# Finding the biaxial strain in its plane that gives Ga2SeS (single layer) a target electron affinity

Goal: an electron affinity of 4.002 eV for Ga2SeS (single layer), within 0.030 eV, by varying the biaxial strain in its plane. All runs use r2SCAN in VASP 6.6.1. Structure relaxation was done separately, with PBE. Runs are possible only at 0, +1, +2 and +3 %.

Run 1 at 0 %: 3.784 eV.
The first run used an end of the available range and gave a value below the target. Only settings on one side remain, so +2 % is run next. It gives 4.112 eV.
From a straight line through the last two results, the target lies near +1.3 %. At +1 %, the closest available setting, the result is 3.939 eV.
No setting meets the tolerance. +1 % and +2 % are neighbours whose results bracket 4.002 eV, and the closer of the two is +1 % at 3.939 eV. Linear interpolation places the target near +1.4 %.